The question addressed here is at which pressure the lattice parameter a of AlAs (zinc blende) comes to 5.59 Å, allowing a deviation of 0.01 Å. Calculations with PBEsol, run in Quantum ESPRESSO, are used to answer it. Because runs are possible only at 0, 2, 4 and 6 GPa, any setting outside this list lies beyond what the data set can address.

The search begins at 0 GPa, where the result is 5.68 Å. The result up to here was too high. Given that pressure usually shortens the lattice parameters, the appropriate next setting was 4 GPa, and it gave 5.59 Å. The result falls within the tolerance around the target 5.59 Å, which ended the search after two runs.